**Biaxial strain in the (001) plane needed for a given density of CoIr2Ru (C2/m)**

For CoIr2Ru (C2/m), the biaxial strain in the (001) plane is adjusted until the density comes to 17.025 g/cm³, within 0.040 g/cm³. The density is calculated with PBE in Quantum ESPRESSO 7.5. Runs are available only at -1.6, -0.8, 0, +0.8 and +1.6 %.

Run one is at −1.6 % and gives 17.103 g/cm³. So far the result is too high. Because stretching a crystal usually lowers its density, the search moved to −0.8 %. That run gave 16.923 g/cm³. No available setting reaches 17.025 g/cm³ within the tolerance. The bracketing neighbours are −1.6 % and −0.8 %. The closest result is 17.103 g/cm³, from −1.6 %. A straight line through both results crosses the target at roughly −1.25 %.